Strain along [001] under uniaxial stress and the band gap of Na2SrGeS4 (I-42m)

Calculations with PBEsol in GPAW were run to find the strain along [001] under uniaxial stress that brings the band gap of Na2SrGeS4 (I-42m) to 2.40 eV, within 0.01 eV. At present, runs can be set up at -3, -1.5, 0, +1.5 and +3 % only.

Starting at +3 %, the calculation yields 2.38 eV. A value that is too low, from a first run at an extreme setting, leaves settings on one side only. Next in line was +1.5 %, which gave 2.40 eV. With this, the search is complete after two runs.